We search 8 crystals of space group R-3 that contain oxygen for an elastic constant C12 of 149.1 GPa, within 4.0 GPa, running PET-OMat-S in UPET on a single candidate at each step. The following table lists the mean nearest-neighbour distance for each candidate, taken from earlier calculations.

```
candidate  mean nearest-neighbour distance (Å)
KAlC2O6                                   1.50
Li2MoGeO6                                 1.93
Li2IrOsO6                                 1.93
FeCoO3                                    1.93
Li2TaPO6                                  1.80
NaNbO3                                    2.02
ZnFeC2O6                                  1.47
HfFeO3                                    2.06
```

The search draws on earlier results for crystals of space group R-3 that contain oxygen, which show that a larger mean nearest-neighbour distance mostly comes with a higher elastic constant C12. First, we calculate Li2TaPO6 and obtain 53.5 GPa. Too low, so we turn to HfFeO3, whose mean nearest-neighbour distance of 2.06 Å is larger. It gives 161.6 GPa. From a straight line through the two latest points, the target lies at a mean nearest-neighbour distance of about 2.03 Å. Among the rest, NaNbO3 with 2.02 Å is closest. It returns 87.9 GPa. The search closes without a result after three runs. To reach 149.1 GPa, the crystal needs mean nearest-neighbour distance between 2.02 Å and 2.06 Å, according to the results so far and the search rule. The untried candidates all fall outside that range. Of the computed crystals, HfFeO3 gives the closest value, 161.6 GPa.